At which thickness of a film with (110) faces does the electron affinity of Ga2AsP (I-42d) reach 4.92 eV, within 0.04 eV? Calculations with r2SCAN in the unnamed code can answer this. These calculations start from structures that were already relaxed with PBEsol. Runs were possible at a fixed set of settings only. These were 5.9, 9.8, 13.7 and 17.7 Å.

A first calculation at 9.8 Å gives 4.26 eV. That is too low. One run does not show which way to go, so we try 5.9 Å. It gives 4.90 eV. The value is within the tolerance. No further runs are needed.